The strain along [010] under uniaxial stress is sought at which SiGe6Pb (Amm2) has a density of 5.491 g/cm³, to within 0.005 g/cm³. The density is calculated with PBE using GPAW. Runs can be performed at -1.6, -0.8, 0, +0.8 and +1.6 %, and at no other setting.

Run 1 is made at 0 % and gives 5.439 g/cm³. It is known that stretching a crystal usually lowers its density. As the value was too low, the search moved to −0.8 %, and the result was 5.464 g/cm³. Linear estimation from the last two runs places the target near −1.66 %. The closest available setting, −1.6 %, gives 5.489 g/cm³. This is within the tolerance, and the search was stopped after three runs.